### A search among films with (11-20) faces that contain aluminium for a given density of states near the Fermi level

The task is to find, among 14 films with (11-20) faces that contain aluminium, a crystal with a density of states near the Fermi level of 0.47 states/eV per atom, within 0.02 states/eV per atom. Candidates are calculated one at a time with PBE in GPAW 26.7.0. Previously calculated values of mean nearest-neighbour distance are as follows.

| candidate | crystal structure | film | mean nearest-neighbour distance (Å) |
|---|---|---|---|
| Al4P2S3(11-20) | P-6m2 | 11.3 Å | 2.2945 |
| Al3NiPt(11-20) | P3m1 | 8.3 Å | 2.4721 |
| TaAl(11-20) | WC type | 8.8 Å | 2.7804 |
| Al4CoRu(11-20) | R-3m | 4.1 Å | 2.3697 |
| CaAlSi(11-20) | P-6m2 | 6.3 Å | 2.6765 |
| Sr2Ca3Al5Si5(11-20) | – | 10 Å, Sr at the surface | 2.6951 |
| CaAl2GaAs(11-20) | P3m1 | 6.3 Å | 2.6827 |
| Li6AlGa2In(11-20) | – | 9 Å, Al at the surface | 2.7157 |
| CaYAl4Si4(11-20) | – | 8 Å, Y at the surface | 2.5946 |
| BaAl2P2(11-20) | P6_3/mmc | 6.0 Å | 2.5076 |
| AlCu(11-20) | WC type | 7.0 Å | 2.5085 |
| Al(11-20) | hcp | 5.7 Å | 2.7229 |
| Sc2Al5(11-20) | – | 10 Å, Sc at the surface | 2.7820 |
| SrAl2Si2(11-20) | P-3m1 | 6.3 Å | 2.6235 |

In earlier results for films with (11-20) faces that contain aluminium, the density of states near the Fermi level is mostly higher when the mean nearest-neighbour distance is larger. This relation is used to select the next candidate.

First, Li6AlGa2In(11-20) is calculated. Its density of states near the Fermi level is 0.29 states/eV per atom. Too low. Moving to a larger mean nearest-neighbour distance, the next candidate is Sc2Al5(11-20) (2.7820 Å), with a result of 0.94 states/eV per atom. The linear estimate from the last two results is a mean nearest-neighbour distance of about 2.7341 Å. Al(11-20), with 2.7229 Å, is the nearest remaining candidate. Its result is 0.48 states/eV per atom. The result agrees with the target of 0.47 states/eV per atom within the tolerance. The search ends with this crystal.